## Control of the c-axis lattice thermal conductivity at 300 K of CdS (wurtzite) by pressure

We sought the pressure at which the c-axis lattice thermal conductivity at 300 K of CdS (wurtzite) reaches 10.90 W/(m K), within 0.40 W/(m K), using PET-OMat-S calculations in UPET 0.3.1. The calculations are limited to 0, 2, 4 and 6 GPa.

The initial run at 6 GPa resulted in 7.14 W/(m K). Starting at the limit of the range, the first run gave too low a value. The remaining settings all lie on one side of it. Of these, 2 GPa comes next. Its run gives 14.47 W/(m K). The last two runs define a straight line that meets the target at roughly 3.9 GPa. The nearest setting we could use was 4 GPa, and it gave 11.17 W/(m K). This lies within the tolerance of the target value. No further runs are needed.